This page tracks a search through 12 crystals of space group R3m for a density of 7.15 g/cm³ within 0.10 g/cm³, with each candidate calculated separately in UPET at the PET-OMat-S+D3(BJ) level.

Below, each candidate is shown with its mean atomic mass, known beforehand.

```
candidate      mean atomic mass (u)
Ga7Sb3As4                     82.36
Cd4SeS3                       78.10
Ti2GaNi2P                     52.30
CdHgAsBr                     116.96
BiSb3Te4Se2                  124.26
SrTiO3                        36.70
MgZnHg6Te6SeS                135.62
GaSbTe2S                      95.75
AlInBiAs                     106.43
ZrHfNi2Sn2                   104.09
Bi3SbTe6                     151.43
Al4TeSe2S                     53.19
```

Among crystals of space group R3m, a higher mean atomic mass has mostly gone together with a higher density in earlier results. We use this to choose the next candidate.

Starting with AlInBiAs, the density is 5.83 g/cm³. Below target. The next choice is Bi3SbTe6, with a higher mean atomic mass of 151.43 u. Its result is 7.53 g/cm³. From a straight line through the previous two points, the target should correspond to a mean atomic mass near 141.37 u. MgZnHg6Te6SeS, with 135.62 u, is the closest candidate left and comes out at 7.09 g/cm³. With this result the search is complete, as this crystal is the one we set out to find.